We looked for the thickness of a film with (110) faces at which BN (zinc blende) has an ionisation energy of 6.640 eV, to within 0.007 eV, using revTPSS in VASP. Runs were only possible at 3.8, 5.1, 6.4 and 7.7 Å.

The first run, at 3.8 Å, gave 6.297 eV. After the first run at the end of the range gave too low a value, the only settings left were on one side of it. We ran 6.4 Å next. The result was 6.621 eV. The last step went the right way but not far enough, so the next run was at 7.7 Å, further on. It gave 6.638 eV. This was close enough to 6.640 eV, which ended the search after three runs.